## Screening crystals that contain iridium by formation energy

Among 8 crystals that contain iridium, we look for one with a formation energy of -0.51 eV/atom ± 0.02 eV/atom. Candidates are calculated one by one with SevenNet-l3i5 in SevenNet 0.13.0. The table lists the known mean atomic mass of each candidate.

| candidate | mean atomic mass (u) |
|---|---|
| InFe3CoIr3 (Pmmm) | 114.7 |
| Cu2Ir2W3Mo (Pm) | 144.9 |
| Al2Cd4AuIr (R3m) | 111.6 |
| NiIrRu2Ge2 (P-4m2) | 99.7 |
| CoNiIrW (Pmmm) | 123.4 |
| NbRhIr2 (P4/mmm) | 145.1 |
| CaIrO3 (I4/mcm) | 56.1 |
| CoRhIr2 (C2/m) | 136.6 |

Guide: among crystals that contain iridium, earlier results link a higher mean atomic mass with a higher formation energy in most cases. InFe3CoIr3 is calculated first and gives -0.02 eV/atom. Since the value is too high, the next candidate has a lower mean atomic mass: NiIrRu2Ge2, with 99.7 u. Result: -0.15 eV/atom. The last two results give a linear estimate of about 58.2 u for the mean atomic mass. Among the rest, CaIrO3 (56.1 u) is nearest. It gives -1.57 eV/atom. After three runs, the search ends without a match. The results so far and the rule that guided the search put the wanted mean atomic mass between 56.1 u and 99.7 u, but no untried candidate falls in that range. The closest result was that of NiIrRu2Ge2, at -0.15 eV/atom.